The mean nearest-neighbour distance of NbReTe2S2 (single layer) should come to 2.5205 Å, within 0.0010 Å. The biaxial strain in its plane that achieves this is sought with PBEsol in GPAW. Runs are possible only at 0, +1.2, +2.4 and +3.6 %.

At 0 %, the first result is 2.5004 Å. So far the result is too low, and stretching a crystal usually moves its atoms apart. That points to +1.2 %, which gives 2.5067 Å. The last two results, joined by a straight line, point to about +3.8 %. At +3.6 %, the closest setting, the value is 2.5206 Å. Close enough to 2.5205 Å. The search stops after three runs.